Runs with EAM in LAMMPS are used to find the biaxial strain in the (010) plane at which Fe2Co3Ni6Pt (Pm) has a volume per atom of 11.115 Å³, to within 0.010 Å³. Calculations are available only at the following settings: -2, -1, 0, +1 and +2 %.

The first setting tried is 0 %, and the value there is 11.188 Å³. It is known that stretching a crystal usually gives it more volume. With the current value too high, the next run therefore uses −1 % and returns 11.115 Å³. That is close enough to 11.115 Å³, and no further runs are made. In total two runs were needed.